The aim of this part of the work was to locate the biaxial strain in the (100) plane for which the volume per atom of ScGe (Cmcm) equals 18.36 Å³ within a tolerance of 0.02 Å³. The calculations were carried out with PBEsol in VASP 6.6.1. Since runs are possible only at -1, -0.5, 0, +0.5 and +1 %, the answer is restricted to these values.

The search started from 0 %, which gives a value of 18.59 Å³. It is known that stretching a crystal usually gives it more volume. As the current result was too high, this pointed to −1 % as the next setting, and the run there gave 18.36 Å³. This is close enough to the target of 18.36 Å³ to fall within the tolerance, which ended the search.